**Ionisation energy as a criterion for choosing among films with (100) faces**

This entry searches 14 films with (100) faces for an ionisation energy of 6.5 eV, allowing a deviation of 0.1 eV. Each candidate is calculated separately with PBEsol in the unnamed plane-wave code. Earlier calculations provide the mean nearest-neighbour distance for every candidate. These values are given in the following table.

| candidate | crystal structure | film | mean nearest-neighbour distance (Å) |
|---|---|---|---|
| ZrSO(100) | P4/nmm | 10.7 Å | 2.290 |
| ScTaO4(100) | Cmmm | 10.0 Å | 1.931 |
| ZnO(100) | P4_2/mnm | 11.0 Å | 1.899 |
| In5Sb2P3(100) | I-4m2 | 6.5 Å | 2.605 |
| Ag3PSe4(100) | Pmn2_1 | 15.7 Å | 2.361 |
| KAg2AsO4(100) | I-42m | 8.8 Å | 1.965 |
| ZrTiO4(100) | I-4m2 | 5.8 Å | 1.892 |
| Zn3Hg2Se5(100) | Imm2 | 8.2 Å | 2.439 |
| WO3(100) | P4/ncc | 10.5 Å | 1.784 |
| SrCaSb(100) | I4/mmm | 4.8 Å | 3.181 |
| In5As4P(100) | I-4 | 4.8 Å | 2.604 |
| TiWO5(100) | Pmn2_1 | 9.4 Å | 1.785 |
| Na3VO4(100) | I-42m | 5.0 Å | 1.876 |
| NaScZn4N4(100) | P2/m | 11.5 Å | 2.043 |

Within films with (100) faces, earlier calculations show that a lower ionisation energy mostly accompanies a larger mean nearest-neighbour distance. Candidates are chosen with this in mind.

1. The first calculation concerns Ag3PSe4(100), and the result is 5.2 eV.
2. Being too low, this result points to a crystal with a smaller mean nearest-neighbour distance. The choice falls on KAg2AsO4(100) (1.965 Å), which yields 5.3 eV.
3. The value lies below the target. The search therefore turns to WO3(100), whose mean nearest-neighbour distance of 1.784 Å is smaller, and obtains 8.6 eV.
4. A straight line through the preceding two results points to a mean nearest-neighbour distance of about 1.899 Å. The candidate nearest this value is ZnO(100) (1.899 Å), for which 5.7 eV is obtained.
5. According to a linear estimate, a mean nearest-neighbour distance of approximately 1.867 Å should meet the target. The nearest of the remaining crystals is Na3VO4(100), whose mean nearest-neighbour distance is 1.876 Å, and the calculation gives 4.6 eV.
6. The calculation for Na3VO4(100) does not follow the rule of thumb, as the result moves away from the target. Other factors besides the mean nearest-neighbour distance are evidently involved, and further candidates are considered. Since the value is too low, TiWO5(100) is calculated next, its mean nearest-neighbour distance (1.785 Å) being smaller. The result is 6.5 eV.

Since this result is within the tolerance, the crystal in question is the one looked for.